We want to find the biaxial strain in the (001) plane at which BaSe (rock salt) has a minimum direct gap of 2.984 eV, give or take 0.005 eV. To find it, we run HSE06@PBE calculations in GPAW 26.7.0. All calculations start from crystal structures relaxed with PBEsol. The available settings are limited to -2, -1, 0, +1 and +2 %.

The first calculation is done at 0 %. It comes out at 2.957 eV. Too low so far. To see which way the value moves, we make a second run at -2 %, which gives 2.834 eV. The change took us further from the target, so the next setting is +1 %, on the opposite side. It yields 2.969 eV. The step was in the right direction, so we keep going and run at +2 %. The result is 2.981 eV. This lies within the tolerance around the target of 2.984 eV, and the search stops after four runs.